This search looked for a crystal among 11 crystals of three elements whose Fermi velocity was 14.320 ×10⁵ m/s to within 0.200 ×10⁵ m/s. Each candidate was calculated separately with HSE06 in VASP. Before these calculations, the structures had been relaxed with r2SCAN. Values of mean atomic mass, available in advance for all candidates, are listed here.

```json
[
  {"candidate": "AlGaRu2", "structure": "Heusler", "mean atomic mass (u)": 74.7},
  {"candidate": "CuPd2Ge", "structure": "Heusler", "mean atomic mass (u)": 87.3},
  {"candidate": "NiPdSi2", "structure": "Pmm2", "mean atomic mass (u)": 55.3},
  {"candidate": "TiAlN2", "structure": "R-3m", "mean atomic mass (u)": 25.7},
  {"candidate": "InCuPd2", "structure": "Heusler", "mean atomic mass (u)": 97.8},
  {"candidate": "CuPd2Sn", "structure": "Heusler", "mean atomic mass (u)": 98.8},
  {"candidate": "Si2GeC", "structure": "C2/m", "mean atomic mass (u)": 35.2},
  {"candidate": "TiMoN2", "structure": "R-3m", "mean atomic mass (u)": 43.0},
  {"candidate": "AlGaCo2", "structure": "Heusler", "mean atomic mass (u)": 53.6},
  {"candidate": "AlCuPd2", "structure": "Heusler", "mean atomic mass (u)": 75.8},
  {"candidate": "Pt2TeSe", "structure": "P4/mmm", "mean atomic mass (u)": 149.2}
]
```

In earlier results for crystals of three elements, a higher Fermi velocity was mostly found where the mean atomic mass was higher. This trend guided the search. The search began with TiAlN2, whose Fermi velocity came out as 6.744 ×10⁵ m/s. Since the last result fell short of the target, Pt2TeSe was tried next, as its mean atomic mass of 149.2 u was higher. It gave 14.205 ×10⁵ m/s. This crystal met the tolerance, and the search ended with it. In total, two runs were made.